# Which of the crystals of two elements has the wanted longitudinal speed of sound

The task is to find, among 11 crystals of two elements, a crystal with a longitudinal speed of sound of 3.590 km/s, give or take 0.100 km/s. We compute the candidates one by one with PET-OMAD-S in UPET.

For each candidate, the volume per atom is known from earlier calculations:

```
candidate            volume per atom (Å³)
SrCd (CsCl type)                     31.2
SrCa3 (Cu3Au type)                   43.1
ScCu (CsCl type)                     16.5
TeSe (C2)                            27.8
SiP2 (Pa-3)                          15.3
CaIr2 (cubic Laves)                  17.5
CuRu (WC type)                       12.6
CaF2 (fluorite)                      13.3
Ti2Ag (I4/mmm)                       16.5
Ta2Rh (I4/mcm)                       16.6
BaPt2 (cubic Laves)                  20.6
```

Earlier results show a trend for crystals of two elements. A larger volume per atom usually comes with a lower longitudinal speed of sound. We choose candidates with this in mind.

We calculate ScCu first and get 5.152 km/s. Above target. TeSe has a larger volume per atom, 27.8 Å³, and gives 3.154 km/s. The value is below the target. We move to a smaller volume per atom and try BaPt2 (20.6 Å³), which gives 3.490 km/s. This is the crystal we wanted. We stop here.